The goal is to find which of 12 point defects in crystals that contain cadmium has a change in volume per atom of 4.67 %, within 0.10 %. The change in volume per atom is calculated with PET-OMat-S+D3(BJ) in UPET 0.3.1, one candidate at a time. For each candidate, the distance to the site's neighbours is already known from earlier work. The table shows these values.

```
candidate     crystal structure                      defect  mean distance to neighbours (Å)
CdSiP2                    I-42d  Fe-doped, cell of 40 atoms                             2.31
Zn2Cd3Hg2Te7                R3m                    14.3% Sb                             2.81
ZnCd5Te5S                  P3m1  Cu-doped, cell of 36 atoms                             2.49
Cd4Te3Se                   P3m1                    16.7% Sb                             2.81
CdSe                zinc blende  In-doped, cell of 32 atoms                             2.63
InCdAgSe3                    Cm  Al-doped, cell of 36 atoms                             2.43
In2CdO4                  spinel                    12.5% Ga                             2.06
ZnCdHgS3                     C2  Li-doped, cell of 24 atoms                             2.46
CdHgS2                     P3m1                    12.5% Br                             2.88
Al2CdTe4                    I-4  Zn-doped, cell of 35 atoms                             2.64
MgCd2S3                  P6_3mc  Hg-doped, cell of 36 atoms                             2.56
CdCu2GeSe4                I-42m                      25% As                             2.43
```

We use a trend to guide the search. For point defects in crystals that contain cadmium, earlier results link a larger distance to the site's neighbours to a larger change in volume per atom in most cases.

The first crystal to be calculated is Li-doped ZnCdHgS3. It gives -0.22 %. The last result is below the target. So I looked for a larger distance to the site's neighbours. CdHgS2 with 12.5% Br has a distance to the site's neighbours of 2.88 Å and gives 4.69 %. The target of 4.67 % is met within the tolerance. The search over crystals took two runs.